**Selecting one of the crystals that contain sulfur by its Young's modulus**

Calculations with SevenNet-0 in SevenNet 0.13.0 are run on 9 crystals that contain sulfur, one after the other, until one has a Young's modulus of 34 GPa within 2 GPa.

The following table gives the formation energy of every candidate. The values come from earlier calculations.

```
candidate   structure  formation energy (eV/atom)
Zr3HfS8          R-3m                       -1.39
Cd7HgTe2S6       P3m1                       -0.51
Ge3SnS4          Cmmm                       -0.20
ZrHfSnS6         P3m1                       -1.00
BaSnSO2        P4/mmm                       -1.64
Cd4TeSeS2          Cm                       -0.58
AlGa2InS6          R3                       -0.60
Ba2MgS3           P-6                       -1.63
Hg6Te3SeS2       P31m                       -0.15
```

For crystals that contain sulfur, a higher formation energy mostly goes with a lower Young's modulus. The choice of candidate follows this. The first candidate is BaSnSO2. Its Young's modulus comes out at 136 GPa. Too high. Next is Hg6Te3SeS2, whose formation energy is higher at -0.15 eV/atom. The result is 17 GPa. A straight line through the last two results puts the target at a formation energy of about -0.36 eV/atom. Of those left, Cd7HgTe2S6 is nearest, with -0.51 eV/atom. It gives 34 GPa. This crystal matches the target. No further candidates are needed.